### The density across crystals of two elements and the choice of a candidate

The task is to identify, among 16 crystals of two elements, a crystal whose density equals 7.2 g/cm³ within 0.3 g/cm³. Calculations are performed with r2SCAN+D3(BJ) in VASP for one candidate at a time.

To guide the search, we use the mean atomic mass, which is known for each candidate and is shown below.

```
candidate  structure  mean atomic mass (u)
SiS2       CdI2 type                  30.7
GaSe             R3m                  74.3
AuBr        P4_2/ncm                 138.4
BiI2          I4/mmm                 154.3
TeI             C2/m                 127.2
TaO2       CdI2 type                  71.0
AsTe       NiAs type                 101.3
ZrSe2       P6_3/mmc                  83.1
HgS           P6_3mc                 116.3
SiS2            Ibam                  30.7
PtSb2          P-3m1                 146.2
HCl           Cmc2_1                  18.2
ZrS3          P2_1/m                  46.9
ScCl            R-3m                  40.2
In3Te4          C2/m                 122.1
Te2C            Pa-3                  89.1
```

Earlier results for crystals of two elements show that those with a higher mean atomic mass mostly also have a higher density, and this guides the choice of the next candidate.

The calculation for TeI, the first candidate, yields 5.4 g/cm³. Because the last result is too low, we move to BiI2, whose mean atomic mass of 154.3 u is higher. The calculation yields 7.4 g/cm³. Since the value falls inside the tolerance, the search ends here with this crystal as the one sought.